Calculations with PET-OMAD-S, performed in UPET, are used to determine the biaxial strain in the (0001) plane at which LiCoO2 (R-3m) attains an isotopically pure lattice thermal conductivity at 300 K of 21.5 W/(m K), to within 0.7 W/(m K). The set of settings at which calculations were possible is limited to -1.5, -0.75, 0, +0.75 and +1.5 %.

Calculated at 0 %, the value is 28.7 W/(m K).

The value lies above the target. To establish the direction in which to proceed, a second run is made at +1.5 %, with the result 21.5 W/(m K).

This lies within the tolerance around the target of 21.5 W/(m K), and the search ends after two runs.